This part looks for the biaxial strain in the (100) plane that gives Al5GaSb2As4 (P1) a strain normal to the plane of 0.622 %, within 0.100 %. All runs use PBE in VASP 6.6.1. The workflow supports runs at -2, -1, +1 and +2 % and at no other settings.

We start at -2 %, which gives 1.260 %. With the value too high at this point, the physics helps: a crystal that is stretched in a plane usually gets thinner across it. Following that, the next setting is +1 %, which gave -0.547 %. Drawing a straight line through the last two results puts the target at about -0.9 %. We run at -1 %, the closest setting available, and get 0.602 %. This meets the target of 0.622 % within the tolerance, so no further runs are needed.